The search concerned 11 films with (100) faces. A surface energy of 0.64 J/m², with a tolerance of 0.07 J/m², was to be found, and the candidates were calculated one at a time at the r2SCAN level with VASP 6.6.1.

The mean nearest-neighbour distance of each candidate is known from earlier calculations and is listed below.

| candidate | crystal structure | film | mean nearest-neighbour distance (Å) |
|---|---|---|---|
| TiNbSi3Ge(100) | C2 | 8.4 Å | 2.5430 |
| LaPd2Ge2(100) | I4/mmm | 4.3 Å | 2.5591 |
| NbVO4(100) | P-42_1m | 7.0 Å | 1.8872 |
| ZrHfO4(100) | Cmmm | 13.7 Å | 2.0147 |
| ZnCdTe2(100) | Pmn2_1 | 4.5 Å | 2.6224 |
| Mg5Te3Se2(100) | C2/m | 18.3 Å | 2.7379 |
| Al2B3As5(100) | C2 | 8.2 Å | 2.1777 |
| CoP(100) | Pnma | 7.5 Å | 2.1767 |
| RuB2(100) | Pmmn | 8.6 Å | 1.8855 |
| TiO2(100) | rutile | 6.9 Å | 1.8749 |
| NaAlGe(100) | P4/nmm | 12.4 Å | 2.7315 |

The selection is guided by earlier results for films with (100) faces, in which a larger mean nearest-neighbour distance mostly went with a lower surface energy.

The first candidate was ZrHfO4(100), for which a surface energy of 1.12 J/m² was obtained. Since the last result was too high, a candidate with a larger mean nearest-neighbour distance was taken. For Al2B3As5(100) (2.1777 Å), 1.53 J/m² was obtained. For Al2B3As5(100), the deviation from the target increased, in contradiction to the rule of thumb. Factors other than the mean nearest-neighbour distance must contribute, and further candidates were considered. A result above the target was obtained, so LaPd2Ge2(100) was selected, having a larger mean nearest-neighbour distance of 2.5591 Å. The calculation gave 1.22 J/m². A result above the target was obtained, so Mg5Te3Se2(100) was selected, having a larger mean nearest-neighbour distance of 2.7379 Å. The calculation gave 0.38 J/m². A linear estimate from the last two results placed the target at a mean nearest-neighbour distance of about 2.6826 Å. The nearest candidate left was NaAlGe(100) (2.7315 Å), which gave 0.63 J/m². The target of 0.64 J/m² is thus met within the tolerance, and the search is concluded after five runs.